I want to find the biaxial strain in the (001) plane at which Ti4CN3 (Cmmm) has an in-plane stress of 13.02 GPa, to within 1.00 GPa. The runs use LDA in CP2K. The setup allows runs at -2, -1, +1 and +2 %, with no settings in between or beyond these.

The first run, at -1 %, gives -6.88 GPa. The value so far is too low. Since more stretching needs more tensile stress, the next run moves to +2 %, which gives 12.43 GPa. This meets the target of 13.02 GPa within the tolerance, which ends the search.